### Search among crystals of space group P4/mmm for a wanted longitudinal speed of sound

Which of 12 crystals of space group P4/mmm has a longitudinal speed of sound of 4.6 km/s, within 0.1 km/s? To answer this, the longitudinal speed of sound was calculated for one candidate at a time with SevenNet-l3i5 in SevenNet. From earlier calculations, the mean nearest-neighbour distance is already known for every candidate. These values are collected below.

```
candidate  mean nearest-neighbour distance (Å)
Mg2ZrHfO6                               2.2134
Ba2NbFeO6                               2.1788
Mg3ZnO4                                 2.1296
YInP2                                   2.7965
ZnAlW2                                  2.7379
ZrHfN2                                  2.2858
Mg3BN3                                  1.7697
TaCo2Ir                                 2.6349
KGdRu2O6                                2.1232
BaTaAsO2                                2.3731
KRu2BiO6                                2.1309
Y2ZnPt                                  3.0557
```

Among crystals of space group P4/mmm, a larger mean nearest-neighbour distance has mostly gone with a lower longitudinal speed of sound in earlier results, and the choice of candidates follows this trend.

For KGdRu2O6, the first candidate, the result is 6.2 km/s.

Too high. A crystal with a larger mean nearest-neighbour distance is chosen, TaCo2Ir (2.6349 Å), and gives 4.6 km/s.

This matches 4.6 km/s within the tolerance, and the search ends with this crystal.